Setting pressure to obtain a target minimum direct gap for Sc2ZnSiO6 (I4/m)

The question was which pressure gave Sc2ZnSiO6 (I4/m) a minimum direct gap of 2.19 eV, within 0.01 eV. It was answered with calculations using PBE in VASP 6.6.1. These calculations started from structures that had already been relaxed with LDA. Calculations could be carried out only at 0, 2, 4 and 8 GPa.

The first run, at 4 GPa, gave 2.15 eV. The result was too low. With only one point, the direction was unknown, so 0 GPa was tried next, and it gave 2.21 eV. Following a straight line through the last two points, the target was expected at about 1.3 GPa. The next run, at 2 GPa, gave 2.18 eV. The tolerance was met at this point, and the search ended.